Here we have 11 crystals that contain zinc. We want one whose maximum zone-centre phonon frequency without LO shift is 441.1 cm⁻¹, give or take 6.0 cm⁻¹. The runs use Stillinger-Weber in LAMMPS, one candidate at a time. For each candidate, earlier calculations provide the bulk modulus. The following table collects them.

```
candidate           bulk modulus (GPa)
Zn4HgTe2Se3 (R3m)                   68
Zn2CdHgTe4 (I-4)                    48
Zn3Cd2Te3Se2 (Cm)                   57
Zn3HgSe4 (Cm)                       67
Zn6Te5S (P-4m2)                     62
Zn5CdTe3Se3 (P3m1)                  68
ZnHg2SeS2 (Cm)                      66
Zn4HgTe5 (I-4)                      51
ZnCdHg2Te4 (Pmm2)                   45
Zn5Te4Se (I-4m2)                    59
Zn3Hg3TeS5 (P3m1)                   88
```

Earlier results hold a useful hint for crystals that contain zinc. Those with a higher bulk modulus tend to have a higher maximum zone-centre phonon frequency without LO shift. So the bulk modulus guides the search. The first candidate is Zn4HgTe2Se3. Its maximum zone-centre phonon frequency without LO shift comes out as 322.2 cm⁻¹. This is too low. So we pick a crystal with a higher bulk modulus: Zn3Hg3TeS5, with 88 GPa. It gives 441.5 cm⁻¹. It is within the tolerance, so the search ends with this crystal.